The aim was to find the biaxial strain in its plane at which the film height of HfVSe4 (single layer) reached 3.07 Å, within 0.01 Å. This was determined by calculations with MACE-MPA-0 in MACE. The calculations were restricted to 0, +1, +2 and +4 %, and no other settings were available.

The search began at +2 %, where the result was 3.14 Å. The value was above the target. To establish the direction of change, a second run was made at 0 %, and it gave 3.20 Å. A linear estimate put the target at approximately +4.3 %. The closest setting that could be used was +4 %, where the result was 3.07 Å. This met the target of 3.07 Å within the tolerance, and no further runs were made.